This search uses r2SCAN in VASP to find out at which share of Zn replaced by Cd the lattice parameter c of MgZnO2 (Pm) comes to 8.4669 Å, within 0.0300 Å. Runs can be done only at 0, 33.3, 66.7 and 100 %, and at no other settings.

First up is 0 %, giving 7.8818 Å. Run one used an extreme setting, and its value was too low. That leaves settings on one side only, and 66.7 % comes next, giving 8.2334 Å. That moved in the right direction, though not far enough. Going on to 100 % gives 8.4748 Å. That falls within tolerance, which finishes the search in three runs. To hit 8.4669 Å exactly, interpolation between the runs suggests about 98.9 %.

All of the runs above appear in the following table, in order of execution.

| share replaced (%) | c (Å) |
|---|---|
| 0 | 7.8818 |
| 66.7 | 8.2334 |
| 100 | 8.4748 |